Using HSE06 in VASP 6.6.1, we went through 9 crystals that contain antimony one candidate at a time, looking for one with a band gap of 1.71 eV, within 0.10 eV. We used structures that had previously been relaxed with PBE. Below, the candidates are listed together with their known mean atomic mass.

| candidate | structure | mean atomic mass (u) |
|---|---|---|
| BiSbAsPO10 | P1 | 43 |
| GaIn3SbAs3 | R3m | 95 |
| Cs2LiSbBr6 | Amm2 | 87 |
| Ga2SbN | P3m1 | 69 |
| Ga2In2SbN3 | Amm2 | 67 |
| In2SbN | P3m1 | 91 |
| TaV2SbO10 | Pm | 40 |
| AlSb | wurtzite | 74 |
| Al4GaSb5 | R3m | 79 |

In earlier results for crystals that contain antimony, candidates with a higher mean atomic mass mostly had a smaller band gap, so we let the mean atomic mass steer the search.

Calculating In2SbN first, we find a band gap of 0.00 eV.

This is too low, so we turn to a crystal with a lower mean atomic mass: Ga2In2SbN3, whose mean atomic mass is 67 u. It gives 0.00 eV.

The value lies below the target, so we move to TaV2SbO10, whose lower mean atomic mass of 40 u should help. It gives 2.84 eV.

Being above the target, this calls for a candidate with a higher mean atomic mass. BiSbAsPO10, at 43 u, gives 2.59 eV.

In short, the search comes up empty. Judging by the results so far and the rule we followed, the wanted crystal should have a mean atomic mass between 43 u and 67 u, but the candidates not yet computed all lie outside this range. The closest value we obtained was 2.59 eV, for BiSbAsPO10.